The mean nearest-neighbour distance of Al (P6_3/mmc) depends on the thickness of a film with (10-10) faces, and MEAM runs in LAMMPS 22 Jul 2025 are used to find where it reaches 2.8166 Å, within 0.0020 Å. Calculations can be performed at 4.9, 7.4, 9.9 and 12.4 Å only.

A first calculation at 4.9 Å gives 2.7696 Å. With the first run at an end of the range and its value too low, only one direction is left to explore. The workflow continues with 9.9 Å: 2.8114 Å.

The direction was right, the step too small. Continuing to 12.4 Å gives 2.8165 Å. That lies within the tolerance, which ends the search.